Problem: which of 8 crystals that contain tungsten has a maximum zone-centre phonon frequency without LO shift of 511 cm⁻¹, within 20 cm⁻¹? The maximum zone-centre phonon frequency without LO shift is calculated for one candidate at a time with PET-MAD-S 1.6 in UPET. The mean nearest-neighbour distance of each candidate is known from earlier calculations and is listed in the table below.

| candidate | structure | mean nearest-neighbour distance (Å) |
|---|---|---|
| Ti3Cu2W | P4/mmm | 2.670 |
| TaRuWC | P-6m2 | 2.292 |
| Re3WTe4S4 | R3m | 2.488 |
| WSnO5 | Pc | 1.869 |
| RuWO4 | P-42_1m | 1.935 |
| TaW2MoN4 | P3m1 | 2.160 |
| Ta3WMo4N4 | P4mm | 2.182 |
| HfWSe4 | Pc | 2.576 |

Here we rely on earlier results for crystals that contain tungsten, in which a larger mean nearest-neighbour distance mostly goes together with a lower maximum zone-centre phonon frequency without LO shift.

The first candidate is RuWO4, whose maximum zone-centre phonon frequency without LO shift comes out as 794 cm⁻¹. Too high, then. Next is TaRuWC, whose mean nearest-neighbour distance of 2.292 Å is larger, and it yields 660 cm⁻¹. To bring the result down, the search picks a crystal with a larger mean nearest-neighbour distance: Re3WTe4S4 (2.488 Å). It gives 398 cm⁻¹. After three runs, the search stops. Given the results and the guiding rule, the wanted crystal should have a mean nearest-neighbour distance between 2.292 Å and 2.488 Å, yet no candidate still untried lies in that range. Of all the crystals computed, Re3WTe4S4 came closest, with 398 cm⁻¹.